The aim is to set the biaxial strain in the (001) plane so that LaCo2B2 (I4/mmm) reaches a mean nearest-neighbour distance of 2.1854 Å, to within 0.0010 Å. Calculations with r2SCAN in VASP are used for this. Only a fixed set of settings is allowed: -0.8, 0, +0.8 and +1.6 %.

To begin, we take 0 %. This yields 2.1941 Å. The current value is too high. It is known that stretching a crystal usually moves its atoms apart. This points towards -0.8 %, which gives 2.1851 Å. The result falls within the tolerance. No further runs are needed.